## Search over biaxial strain in the (010) plane for a target in-plane stress in Si3Ge3N8 (Pm)

At what biaxial strain in the (010) plane does the in-plane stress of Si3Ge3N8 (Pm) come to -10.5 GPa, within 1.0 GPa? To answer this, we carried out PBEsol calculations with VASP 6.6.1. Only the settings -2, -1, +1 and +2 % are accessible in these calculations.

The search begins at +1 %, with a result of 4.6 GPa.

At this point the value is too high. It is known that more stretching needs more tensile stress. Following this, we chose -2 %, which gives -10.0 GPa. With this, the target of -10.5 GPa is met within the tolerance, and the search is finished after two runs.